The aim here is to find the biaxial strain in the (110) plane at which the band gap of CsCl (CsCl type) reaches 6.303 eV, to within 0.006 eV. This was done with calculations using HSE06@PBE in GPAW. Before these calculations, the structures were relaxed using a different method, PBE. Only a fixed set of settings was available for the calculations, namely -0.75, 0, +0.75 and +1.5 %, so the answer has to be one of these.

The search began with a run at 0 %, giving 6.279 eV.

Since this is too low and a single run gives no direction, a second run followed at +1.5 %, giving 6.183 eV.

This moved away from the target, so I went in the opposite direction to -0.75 %, which gives 6.304 eV.

This lies close enough to the target of 6.303 eV, and the search was therefore stopped after three runs.